To identify which of 9 crystals of space group P6_3/m has a bulk modulus of 43.7 GPa, within 2.0 GPa, candidates are calculated singly with PET-MAD-S 1.6 in UPET. The volume per atom of each candidate is known from earlier calculations and is listed below.

| candidate | volume per atom (Å³) |
|---|---|
| Sn3As4 | 32.987 |
| BaMo3Te3 | 26.604 |
| Nb3Se4 | 22.109 |
| Ti3S4 | 18.849 |
| Hf3Ru2 | 19.473 |
| Si3As3N | 20.512 |
| Nb3S4 | 19.555 |
| Nb3Te4 | 26.511 |
| Sn3P4 | 29.654 |

As a guide, earlier data on crystals of space group P6_3/m show that the bulk modulus is mostly lower for those whose volume per atom is larger.

For Nb3Te4, the first candidate, the bulk modulus comes out as 53.8 GPa.

Since the value exceeds the target, a crystal with a larger volume per atom is chosen next. This is BaMo3Te3, at 26.604 Å³, which gives 43.7 GPa.

The search ends here, since this crystal meets the target within the tolerance.